The question addressed here is the share of Pd replaced by Ir needed for the density of states near the Fermi level of NiPdSi (P-62m) to reach 0.26 states/eV per atom within 0.01 states/eV per atom. It is answered by r2SCAN calculations run in VASP. Calculations are available only at 0, 33.3, 66.7 and 100 %.

Beginning at 100 %, the calculation returns 0.51 states/eV per atom. A value that is too high at the extreme setting of the range leaves only one direction open. The search continued with 33.3 % and obtained 0.37 states/eV per atom. The last step went in the right direction but not far enough, so the next run is made further on, at 0 %. It gives 0.26 states/eV per atom. This lies within the tolerance, and the search ends after three runs.